# Among films that contain chromium, one crystal with the wanted surface energy

This search covers 10 films that contain chromium. The target is a surface energy of 1.64 J/m², within 0.08 J/m², calculated with SevenNet-l3i5 in SevenNet 0.13.0 for one candidate at a time. Earlier calculations give the mean nearest-neighbour distance of each candidate, listed below.

```
candidate,crystal structure,film,mean nearest-neighbour distance (Å)
CrNi3(11-20),P-6m2,3.7 Å,2.3575
CrSb(11-20),NiAs type,4.0 Å,2.6838
CrWB2(010),Amm2,4.5 Å,1.9838
CrWN2(110),I4mm,7.8 Å,1.9466
TiCrC2(11-20),R-3m,7.3 Å,1.9985
Nb2Cr2CN(110),P4mm,4.3 Å,2.0204
Cr2In(110),I4/mmm,10.6 Å,2.4770
CrP(100),Pnma,8.0 Å,2.2742
NbCr2WN2(100),P4/nmm,6.0 Å,1.9827
CrTe(001),rock salt,8.6 Å,2.7837
```

Within films that contain chromium, earlier data show that crystals with a larger mean nearest-neighbour distance mostly have a lower surface energy. This is used to direct the search.

The calculation for CrP(100), the first candidate, gives a surface energy of 2.48 J/m².

Since the result is too high, CrSb(11-20) is chosen next for its larger mean nearest-neighbour distance of 2.6838 Å. The result is 0.63 J/m².

By a linear estimate from the last two results, the target corresponds to a mean nearest-neighbour distance of about 2.4602 Å. The nearest remaining candidate is Cr2In(110), at 2.4770 Å. It gives 1.60 J/m².

The crystal therefore meets the requirement, and the search stops after three runs.